We search for the share of V replaced by W that brings the Poisson's ratio of V (bcc) to 0.3142. The tolerance is 0.0050. All runs use PBEsol in VASP 6.6.1. The runs are limited to 25, 50, 75 and 100 %.

The search begins with a run at 50 %, which gives 0.3786. The value is too high. With one point the direction is unclear. At 100 %, the second run gives 0.2928. The target is bracketed by the runs at 50 % and 100 %. We run at 75 % in between and get 0.3112. This is close enough to the target of 0.3142. The search is complete.